We wish to know the pressure at which the volume per atom of In2TeS (R-3m) comes to 24.378 Å³, give or take 0.070 Å³. Calculations with PBEsol, carried out in GPAW 26.7.0, will settle the question. We are restricted to the settings 0, 1, 2 and 4 GPa, since runs are possible at these and at no others.

At 0 GPa the calculation gives 25.135 Å³. It is known that pressure lowers the volume per atom. With the present result too high, that points us towards 2 GPa, and the calculation there gives 24.332 Å³. This meets the target of 24.378 Å³ within the tolerance, and the search ends after two runs.